For WN (WC type), we look for the strain along [0001] under uniaxial stress giving a mean nearest-neighbour distance of 2.2091 Å, accepting results within 0.0010 Å. The calculations use optB88-vdW in CP2K 2026.2. The permitted settings are fixed at 0, +1.5, +3 and +4.5 %, and no other values can be requested.

A first calculation at 0 % returns 2.2013 Å. At this point the result is too low. It is known that stretching a crystal usually moves its atoms apart, so the search moves to +1.5 %, obtaining 2.2096 Å. That is within the tolerance of the target value, and no further runs are needed. By interpolation, the setting giving exactly 2.2091 Å is about +1.41 %.